Finding the biaxial strain in the (001) plane at which Sr2Ti2Sb2OF2 (I4/mmm) reaches the wanted density

The question was what biaxial strain in the (001) plane brings the density of Sr2Ti2Sb2OF2 (I4/mmm) to 5.489 g/cm³, give or take 0.007 g/cm³. I searched for the answer with PBEsol in Quantum ESPRESSO. I can't choose the setting freely. The runs can be done at -1, 0, +1 and +2 % and at no other values.

I started at +2 % and got 5.404 g/cm³. The value so far was too low. Since stretching a crystal usually lowers its density, I knew which side to go to, and the next run at 0 % gave 5.493 g/cm³.

This meets the target of 5.489 g/cm³ within the tolerance, and I ended the search after two runs. Interpolating between the runs, exactly 5.489 g/cm³ would be reached at about +0.09 %.